### LiZr2S4 (C2/m): setting the volume per atom by biaxial strain in the (100) plane

For LiZr2S4 (C2/m), the question is which biaxial strain in the (100) plane gives a volume per atom of 19.843 Å³, to within 0.080 Å³. It is answered with PBE calculations in CP2K 2026.2. No settings other than -3.6, -2.4, -1.2 and 0 % are available for calculation.

At −3.6 %, the first result is 19.642 Å³. −2.4 % is chosen next because the value is too low and stretching a crystal usually gives it more volume. It gives 20.025 Å³. The target of 19.843 Å³ sits between the results for −3.6 % and −2.4 %, two neighbouring settings, and neither is close enough. −2.4 % gives the nearer value, 20.025 Å³. A linear fit between the two suggests about −3.0 %.